**Picking a crystal from the crystals of space group P-6m2 by its shortest interatomic distance**

Goal: among 8 crystals of space group P-6m2, one with a shortest interatomic distance of 2.04 Å, within 0.02 Å. I run PBEsol in the unnamed plane-wave code on the candidates one after the other.

I list the known mean atomic mass of every candidate here:

```
candidate  mean atomic mass (u)
WC                        97.93
TaP                      105.96
WN                        98.92
MoN                       54.98
Ti2InB2                   46.43
MoP                       63.46
TaN                       97.48
VN                        32.47
```

For crystals of space group P-6m2, earlier results suggest that when the mean atomic mass is higher, the shortest interatomic distance is mostly larger as well. That guides my next pick. First run: MoP, with a shortest interatomic distance of 2.44 Å. Above target. Next candidate: VN, mean atomic mass 32.47 u, which is lower. It gives 2.04 Å. Close enough to 2.04 Å. This is the one.